For CoNiPdRu (Pmmm), we look for the biaxial strain in the (001) plane that gives a volume per atom of 13.365 Å³ within 0.040 Å³, using PBE calculations in VASP. Runs are possible only at -3, -1.5, 0, +1.5 and +3 %, and the search therefore stays within this set.

At 0 %, the first calculation yields 12.977 Å³. So far the value is too low. We know that stretching a crystal usually gives it more volume. The next run therefore uses +1.5 % and returns 13.175 Å³.

A straight line through the last two runs reaches the target at about +2.9 %. The nearest available setting is +3 %, and it gives 13.359 Å³. This lies within the tolerance, and the search ends after three runs.